# A target band gap among crystals that contain oxygen

Here we search 11 crystals that contain oxygen for one whose band gap comes to 1.616 eV within 0.100 eV. Calculations with RPBE in Quantum ESPRESSO are run for one candidate at a time. Keep in mind that a different method, PBEsol, was used to relax the crystal structures before these calculations were done.

We do not need to calculate the mean atomic mass, because it is already known for all candidates, and the table lists it.

| candidate | structure | mean atomic mass (u) |
|---|---|---|
| WO2 | rutile | 71.9 |
| Zr3HfO8 | P-4m2 | 48.3 |
| Co2PdPtO4 | C2/m | 60.4 |
| MgZnO2 | P-4m2 | 30.4 |
| Mg2Hg3O5 | Imm2 | 73.0 |
| BaCaTi2O6 | Imm2 | 36.9 |
| ZnCdW2O6 | R32 | 64.1 |
| ZrTiGe2O6 | I4mm | 38.0 |
| MoBi2O6 | Cmce | 67.8 |
| CdCuO2 | P3m1 | 52.0 |
| Cs2S3N2O3 | Pm | 43.8 |

For crystals that contain oxygen, earlier results show that the mean atomic mass and the band gap mostly move in opposite directions, so that a higher mean atomic mass goes with a smaller band gap. We used this trend to pick the next candidate.

Our first choice is Cs2S3N2O3, with a calculated band gap of 1.125 eV. The result is below the target. Following the rule of thumb, we turn to a lower mean atomic mass and try ZrTiGe2O6 (38.0 u), which gives 1.676 eV. This crystal fulfils the target of 1.616 eV. It is the one we were looking for, found after two runs.